The task is to find which of 13 crystals that contain silver comes to a transverse speed of sound of 2.136 km/s, allowing 0.040 km/s. The candidates are calculated with HSE06 in the unnamed code, one at a time. The following table shows the volume per atom of the candidates, which is known from earlier calculations.

```
candidate     structure  volume per atom (Å³)
LiGa2AgSe4          I-4                  24.3
AgAsN2            I-42d                  12.7
Ga2CuAgTeSe3         P1                  25.0
CaMgGaAgSe4         I-4                  27.9
Mg2GaAgSe4        I-42m                  25.8
LaGa2Ag3O6         C2/m                  14.0
Al2NiAg         Heusler                  13.9
AlAg            WC type                  16.7
ScAgS2             P3m1                  21.0
BaSrAgSbO6          I-4                  13.9
Ca2GaAgSe4        I-42m                  30.3
Ga2CuAgSe4          I-4                  23.6
AlAg              P-3m1                  17.0
```

For crystals that contain silver, previous calculations suggest that a larger volume per atom usually goes together with a smaller value of the transverse speed of sound. The search made use of this trend. The first calculation is for ScAgS2 and gives 2.340 km/s. This is too high, so the next candidate has a larger volume per atom: LiGa2AgSe4, with 24.3 Å³. It gives 2.014 km/s. A straight line through the two latest results points to a volume per atom near 23.1 Å³. The remaining candidate closest to this is Ga2CuAgSe4 (23.6 Å³). The calculation yields 2.115 km/s. Since this lies within the tolerance, this crystal is the one being searched for.